Which of 17 crystals of three elements has a density of 2.4 g/cm³, within 0.3 g/cm³? The density is calculated with PET-MAD-S 1.6 in UPET, one candidate at a time.

The candidates and their known mean atomic mass are as follows.

| candidate | structure | mean atomic mass (u) |
|---|---|---|
| Ga2BP3 | Cc | 41 |
| KSbSe2 | P2/c | 80 |
| InAlN2 | Pmn2_1 | 42 |
| Zn4CdSe5 | I-4m2 | 77 |
| Ca2AuSb | Heusler | 100 |
| VMoC2 | R-3m | 43 |
| TaNbC | P3m1 | 95 |
| TaNbN2 | P-6m2 | 75 |
| Si3Ge2C | Cmc2_1 | 40 |
| TiCoSi | Pnma | 45 |
| MgNb6In | P-4m2 | 87 |
| GaCuTe2 | I4_1/amd | 97 |
| Cd2TeSe | R-3m | 108 |
| Cd2TeS | P6_3mc | 96 |
| Sc3InN4 | C2/m | 38 |
| V3Si4As2 | C222 | 46 |
| SiGeO4 | F-43m | 27 |

Earlier results for crystals of three elements show that a higher mean atomic mass mostly goes with a higher density. This guides the choice of candidates.

The search starts with Ga2BP3, which gives 4.0 g/cm³. This is too high, so the next candidate has a lower mean atomic mass: SiGeO4, with 27 u. It gives 2.4 g/cm³. This meets the target within the tolerance, so the search ends here with this crystal.